The volume per atom of ScGaO3 (Cm) as a function of biaxial strain in the (010) plane: work so far

Using PBE in the unnamed plane-wave code, we search for the biaxial strain in the (010) plane that brings the volume per atom of ScGaO3 (Cm) to 11.21 Å³, accepting any result within 0.02 Å³. We can run the calculation at -2.4, -1.6, -0.8 and 0 %, but not at settings between these values.

At 0 %, the starting point, the result is 11.61 Å³. Our current value was too high. Physics helps here: stretching a crystal usually gives it more volume. That fixes the side of the next setting, -0.8 %, and the run there gave 11.48 Å³. Taking a straight line through the last two runs, we expect the target near -2.46 %. The run at -2.4 %, the nearest setting available, gives 11.21 Å³. The value is within the tolerance, and we stopped the search at this point, after three runs in total.